The aim is to find the biaxial strain in the (001) plane at which the volume per atom of HfTiO4 (C2/m) reaches 14.0 Å³, within 0.1 Å³. This is determined with PBEsol calculations in the unnamed code. Runs are available at 0, +1.5, +3 and +4.5 % and at no intermediate or further settings.

The first calculation is done at +3 % and gives 13.7 Å³. It is known that stretching a crystal usually gives it more volume. With the current value too low, this points to +4.5 % as the next setting. The run gave 14.0 Å³. This is within the tolerance, so the search ends after two runs.